In this part we want to find the strain along [001] under uniaxial stress at which the product of resistivity and mean free path of W (bcc) reaches 8.86 ×10⁻¹⁶ Ω m², within 0.02 ×10⁻¹⁶ Ω m². To answer this we ran calculations with rVV10 in VASP 6.6.1. Only the settings -3, -2, -1 and 0 % were possible for the runs.

We started at 0 % and got 8.92 ×10⁻¹⁶ Ω m².
The value from the first run, at the extreme setting, was too high. With only one direction left to go, we moved on to −2 %. This run gave 8.74 ×10⁻¹⁶ Ω m².
A straight line through the last two runs reaches the target at about −0.7 %. The nearest setting we can use is −1 %, and it gives 8.85 ×10⁻¹⁶ Ω m².
This is close enough to 8.86 ×10⁻¹⁶ Ω m², and we are done after three runs.